The aim was to identify the biaxial strain in the (001) plane at which C (diamond) has a lattice thermal conductivity at 300 K of 2087.2 W/(m K), within 30.0 W/(m K). To this end, PET-OMAD-S+D3(BJ) calculations were carried out with UPET. Only the settings -2, -1, 0, +1 and +2 % could be sampled in the calculations.

A value of 2291.1 W/(m K) resulted from the initial run at -1 %. The value was too high. To establish the direction of the change, a further run was carried out at -2 %, which gave 2462.5 W/(m K). The target is reached at about +0.2 % according to a straight line through the last two results. At 0 %, the closest available setting, 2103.3 W/(m K) was found. Agreement within the tolerance was thereby reached after three runs, and the search was ended.